We now use VASP and rev-vdW-DF2 to find out at what biaxial strain in the (0001) plane the volume per atom of GaGe2SbTe5 (P3m1) comes to 28.57 Å³, allowing a tolerance of 0.03 Å³. We are limited to a fixed set of settings here, namely -0.75, 0, +0.75 and +1.5 %, so no other values can be chosen.

At -0.75 %, the first run comes out at 28.18 Å³.

With the value currently too low, we can use the fact that stretching a crystal usually gives it more volume. This points us to 0 %, which gives 28.39 Å³.

Fitting a straight line to the last two runs puts the target at about +0.64 %. Running at the nearest available setting, +0.75 %, we obtain 28.57 Å³.

This is within the tolerance, so the search ends here.

Here, in order, is the full list of runs that we have just worked through.

| strain (%) | volume per atom (Å³) |
|---|---|
| -0.75 | 28.18 |
| 0 | 28.39 |
| 0.75 | 28.57 |